**Looking through films that contain vanadium for a set value of ionisation energy**

Which of these 11 films that contain vanadium reaches an ionisation energy of 4.62 eV, within 0.10 eV? We find out by running PBE in VASP on one candidate after another. We start from known values. Earlier calculations give the following band gaps:

| candidate | crystal structure | film | band gap (eV) |
|---|---|---|---|
| Zr3VO8(001) | Immm | 6.8 Å | 0.4 |
| BiVO4(110) | I4_1/amd | 10.5 Å | 2.5 |
| CaV2O6(010) | C2/m | 7.3 Å | 2.9 |
| VAlC2(11-20) | P3m1 | 6.8 Å | 0.4 |
| CsVAs2Te7(100) | C2 | 5.3 Å | 0.3 |
| LaVO4(100) | I4_1/amd | 7.5 Å | 3.1 |
| HfVO4(010) | Pc | 4.9 Å | 0.3 |
| GdVO4(110) | I4_1/amd | 5.1 Å | 2.9 |
| VCrO4(110) | I4_1md | 4.6 Å | 0.4 |
| V2Sn3O10(001) | – | 8 Å, V at the surface | 0.5 |
| V2Cd2O7(110) | C2/m | 11.1 Å | 2.6 |

We can use a trend from earlier results. For films that contain vanadium, the ionisation energy is mostly higher where the band gap is larger.

1. Starting with CaV2O6(010), we get 7.22 eV.
2. Above the target, so we choose CsVAs2Te7(100), whose band gap of 0.3 eV is smaller, and obtain 4.71 eV.

Close enough to 4.62 eV. This crystal is the one we were after.